Substitution energy across a set of sulfur-doped crystals

This section looks for a substitution energy of 1.1 eV, to within 0.1 eV, among 9 sulfur-doped crystals. The substitution energy of each candidate is computed separately with PET-OMat-S in UPET 0.3.1.

Values of the change in volume per atom for all candidates were available from earlier calculations and are collected below.

```
candidate	crystal structure	defect	change in volume (%)
MgCr5Se8	F-43m	S-doped, cell of 28 atoms	-1.0
AuSnSb	P2_13	S-doped, cell of 24 atoms	-1.6
LiCl	Immm	S-doped, +1.5% biaxial strain in the (110) plane, cell of 54 atoms	1.3
TaNb3N4	P-6m2	S-doped, cell of 32 atoms	2.6
Ga2AsP	P3m1	S-doped, cell of 36 atoms	0.5
Al3InAs2P2	Pm	S-doped, +2.4% biaxial strain in the (001) plane, cell of 32 atoms	-0.1
CuBSe2	I-42d	S-doped, cell of 32 atoms	-1.2
SiGe	Imm2	S-doped, cell of 30 atoms	0.1
B3PN2	P3m1	S-doped, cell of 24 atoms	-0.2
```

Since earlier results for sulfur-doped crystals mostly pair a larger change in volume per atom with a higher substitution energy, the candidates are chosen accordingly. We start with S-doped LiCl, which gives 2.5 eV. This is too high, so a crystal with a smaller change in volume per atom is next: S-doped B3PN2, with a change in volume per atom of -0.2 %. It gives 0.5 eV. A straight line through the last two results puts the target at a change in volume per atom of about 0.3 %. Of the remaining candidates, S-doped SiGe comes nearest (0.1 %) and gives 1.1 eV. This crystal meets the target of 1.1 eV within the tolerance, and the search stops.